## Screening crystals that contain antimony for a target effective electron mass

Calculations with r2SCAN in VASP 6.6.1 are run on 15 crystals that contain antimony in turn. The aim is an effective electron mass of 0.10 mₑ. The tolerance is 0.02 mₑ. The following table lists the band gap of each candidate. These values come from earlier calculations.

| candidate | band gap (eV) |
|---|---|
| Al2Ga2SbAs2P (Aem2) | 1.02 |
| Be2SiSnSbAs3 (P1) | 0.56 |
| Cs2AgSbCl6 (Fm-3m) | 1.62 |
| Al2Ga2SbAs3 (Amm2) | 0.48 |
| BiSbO3 (R-3) | 2.49 |
| Mg2TaSb3O12 (Cmm2) | 2.62 |
| K4ZnSb2 (C222_1) | 1.44 |
| Al6Sb3As2P (Pm) | 1.01 |
| Cd2Si2SbAs3 (C2) | 0.74 |
| Al8Ga2Sb5AsP4 (C2) | 1.09 |
| Pb2Sb2Te3S2 (Cm) | 0.32 |
| KNaSb2O6 (R3) | 3.43 |
| AlGaIn2Sb3As (Cm) | 0.38 |
| Cs2AgSbBr6 (Fm-3m) | 1.11 |
| Ge3Sb2Te3Se2S (Cm) | 0.50 |

The choice of candidates is guided by earlier results for crystals that contain antimony. In these, the effective electron mass is mostly larger when the band gap is larger. The first candidate is Al6Sb3As2P. Its effective electron mass comes out as 0.21 mₑ. Since the value is too high, the next crystal needs a smaller band gap. AlGaIn2Sb3As has a band gap of 0.38 eV. Its calculated value is 0.04 mₑ. A straight line through the last two results puts the target at a band gap of about 0.60 eV. Among the remaining candidates, Be2SiSnSbAs3 comes nearest, at 0.56 eV. It gives 0.28 mₑ. The target is lower than this result. The next choice is Al2Ga2SbAs3, whose band gap is smaller, at 0.48 eV. It gives 0.09 mₑ. This crystal is the one that was looked for. The search ends here.